The task: find the biaxial strain in the (0001) plane that gives SrHfO3 (R-3) a maximum zone-centre phonon frequency without LO shift of 653.27 cm⁻¹, within 2.00 cm⁻¹. We calculate with r2SCAN in the unnamed code. The runs exist for -1, 0, +1 and +2 %, and for no other settings.

Run one uses 0 % and yields 665.23 cm⁻¹. The value is too high. One run does not show which way to go, so we try -1 %. It gives 676.85 cm⁻¹. We draw a straight line through the last two results. It hits the target near +1.0 %. We run at +1 %, the closest setting, and get 652.95 cm⁻¹. This is close enough. We end the search here.